A search of crystals of space group Pm for a specified minimum optical phonon frequency

We sought, among 12 crystals of space group Pm, a crystal with a minimum optical phonon frequency of 37.7 cm⁻¹ to within 3.0 cm⁻¹. Candidates were calculated one after another with PBE using VASP.

The mean atomic mass of each candidate is already known and is listed below.

\begin{tabular}{lr}
\hline
candidate & mean atomic mass (u) \\
\hline
AlGa2AsN4 & 37.17 \\
MgCdGe2O4 & 43.25 \\
Si7Sn & 39.41 \\
Mg2ZnCdTe4 & 92.10 \\
Al2Ga3InP6 & 46.98 \\
AlInBiAs & 106.43 \\
BeCd2HgS4 & 70.33 \\
BeCd2HgTe4 & 118.10 \\
BeCd2HgSe4 & 93.79 \\
ScAlB2N4 & 18.70 \\
Si7SnC8 & 25.71 \\
Si2Ge3SnN8 & 36.06 \\
\hline
\end{tabular}

For crystals of space group Pm, earlier results indicate that the minimum optical phonon frequency is mostly lower where the mean atomic mass is higher. The search made use of this relation.

1. The first candidate, BeCd2HgTe4, gives a minimum optical phonon frequency of 25.9 cm⁻¹.
2. As the result falls short of the target, we turned to a crystal with a lower mean atomic mass, namely AlInBiAs (106.43 u), which yields 27.0 cm⁻¹.
3. Since the result is too low, BeCd2HgSe4, whose mean atomic mass is lower at 93.79 u, was calculated next, giving 26.4 cm⁻¹.
4. The result for BeCd2HgSe4 runs counter to the rule of thumb, and the mean atomic mass therefore cannot be the only consideration. With the value below the target, the search moved to Mg2ZnCdTe4, a crystal with a lower mean atomic mass (92.10 u), which gives 34.7 cm⁻¹.

The result lies within the tolerance, and this crystal is therefore the one sought.